## Selecting one of the crystals of space group P-43m by its shear modulus

The search covered 9 crystals of space group P-43m, and the aim was a shear modulus of 94.28 GPa, within 1.00 GPa. The shear modulus was obtained for each candidate in turn with SevenNet-l3i5 in SevenNet.

Previous calculations supplied the mean nearest-neighbour distance of all candidates, which are set out in the following table.

| candidate | mean nearest-neighbour distance (Å) |
|---|---|
| Zn3CdO4 | 2.04 |
| Na3CaLuSe4 | 2.79 |
| Y4Ni3PtSb4 | 2.77 |
| Si5Sn3 | 2.50 |
| Al3InN4 | 1.95 |
| Ga3InSb4 | 2.71 |
| Ti3SiC4 | 1.98 |
| Si7C | 2.12 |
| Na3NbS4 | 2.50 |

For crystals of space group P-43m, earlier work had found that the shear modulus tended to be lower when the mean nearest-neighbour distance was larger. This served as a guide in choosing candidates. For Na3CaLuSe4, the first candidate, the shear modulus was 11.23 GPa. As the value was below the target, Al3InN4 was calculated next, having a smaller mean nearest-neighbour distance, 1.95 Å. It gave 93.78 GPa. It was thus the crystal that had been looked for, with a result matching the target of 94.28 GPa.